Setting the volume per atom of NbSe2 (CdI2 type) by varying the biaxial strain in the (0001) plane

The volume per atom of NbSe2 (CdI2 type) depends on the biaxial strain in the (0001) plane. Runs with PBE+D3(BJ) in the unnamed plane-wave code are used to find where it comes to 20.7 Å³, within 0.1 Å³. Runs can only be done at -3, -2, -1 and 0 %. Nothing in between is available.

We start at -2 % and obtain 20.1 Å³.
We know that stretching a crystal usually gives it more volume. With the value so far too low, the next setting to try is -1 %. It gives 20.4 Å³.
A straight line through the last two runs reaches the target at about 0.0 %. The nearest available setting is 0 %, which gives 20.7 Å³.
The target of 20.7 Å³ is met within the tolerance, and the search finishes after three runs.